Which number of layers gives LiHO (P4/nmm) a minimum direct gap of 4.663 eV, allowing 0.006 eV? The answer comes from calculations with r2SCAN+D3(BJ), run in the unnamed code. Runs can only be done at 1, 2, 3 and 5 layers. Nothing in between is available.

Starting at 1 layer, the calculation returns 4.727 eV. With the first run at an extreme setting giving too high a value, there was only one way to go, and 2 layers was run next, giving 4.667 eV. This meets the tolerance, which ends the search after two runs.